Goal: a minimum direct gap of 0.8 eV, within 0.1 eV, among 13 crystals of space group Cm. Candidates are run singly with LDA in VASP 6.6.1. Mean atomic mass is already known for each candidate:

```
candidate   mean atomic mass (u)
TiZnWO6                     43.7
TiZnMoO6                    33.9
La3ScO6                     55.8
Cd3PbSe4                   107.5
ZnCd2SeS2                   72.2
Cd2HgSeS2                   94.8
Ge4SN4O                     39.5
Ge2TeS                      76.2
HfSiC2                      57.6
HfTi2Pb3O9                  69.3
Sc2GeSnO7                   35.7
Al2Ga3InN6                  38.5
MgZn2S3                     41.9
```

Earlier results for crystals of space group Cm show that those with a higher mean atomic mass mostly have a smaller minimum direct gap. This guides the choice of the next candidate.

Starting with Cd2HgSeS2, the calculated minimum direct gap is 0.2 eV. Ge2TeS follows, chosen for its lower mean atomic mass of 76.2 u. Result: 0.4 eV. The result is below target. Next is HfTi2Pb3O9, with a lower mean atomic mass of 69.3 u, giving 2.3 eV. A straight line through the last two results puts the target at a mean atomic mass of about 74.7 u. Closest among those left is ZnCd2SeS2 (72.2 u), which gives 0.9 eV. The result lies within the tolerance, so the search stops at this crystal.